The biaxial strain in the (111) plane at which Mn3Zn4Cu (Im-3m) reaches a given density

The task here is to find the biaxial strain in the (111) plane at which the density of Mn3Zn4Cu (Im-3m) comes to 7.89 g/cm³, within 0.02 g/cm³. We answer it by calculation with PBE in Quantum ESPRESSO 7.5. Only a discrete set of settings can be examined here, namely -3, -2, -1 and 0 %.

Starting at 0 %, we find 7.50 g/cm³. It helps here to recall that stretching a crystal usually lowers its density. The value obtained so far is too low, so the next run uses −2 %, on the side this indicates, and yields 7.76 g/cm³. A straight line through the last two points meets the target at about −3.0 %. The nearest available setting, −3 %, yields 7.89 g/cm³. That is within the tolerance, and the search stops here.

For reference, the runs are gathered below in the sequence in which they were performed.

| strain (%) | density (g/cm³) |
|---|---|
| 0 | 7.50 |
| −2 | 7.76 |
| −3 | 7.89 |